I want to find the biaxial strain in the (0001) plane at which Ge2BiSbTe5 (R3m) has a density of 6.97 g/cm³, within 0.01 g/cm³. For this, I run LDA calculations in CP2K. My calculations are restricted to the settings -1.6, -0.8, 0, +0.8 and +1.6 %, so I cannot evaluate any value in between.

The first run, at +1.6 %, gives 6.78 g/cm³.

The last run left the value too low. Given that stretching a crystal usually lowers its density, the next setting should be +0.8 %. With it I get 6.84 g/cm³.

Drawing a straight line through the last two runs puts the target at roughly -0.93 %. I take -0.8 %, the nearest available, and get 6.97 g/cm³.

This is within the tolerance, so I stop here.